At which biaxial strain in the (001) plane does GaP (zinc blende) reach a lattice thermal conductivity at 300 K of 99 W/(m K), within 1 W/(m K)? We determine this by PBEsol calculations with VASP 6.6.1. The runs can only be carried out at the following settings: -1, 0, +1 and +2 %.

The first run, at +2 %, gives 91 W/(m K). The first run used a setting at one end of the available range, and its result came out too low. Only settings on one side are left to try, so the next run uses 0 %. It gives 105 W/(m K). From a linear estimate through the two most recent runs, the target should lie at about +0.9 %. The next run is at +1 %, the nearest available setting, and gives 99 W/(m K). That is close enough to the target, and no further run is needed.